**Finding the strain along [1-100] under uniaxial stress that gives La2SeCl2F2 (R-3m) the transverse strain we want**

Here is how I looked for the strain along [1-100] under uniaxial stress that brings the transverse strain of La2SeCl2F2 (R-3m) to −0.809 %, within 0.090 %. All runs used r2SCAN+D3(BJ) in the unnamed code. Keep in mind that the calculations can only be done at -2.4, -1.2, +1.2 and +2.4 %.

First I tried +1.2 % and got −0.427 %.

With the current value too high, and given that a crystal that is stretched in one direction usually shrinks across it, the sensible next step was +2.4 %. It produced −0.856 %.

Since that falls inside the tolerance, no further runs were needed. In total it took two runs.

Exactly −0.809 % should lie at about +2.27 %, interpolating between the runs.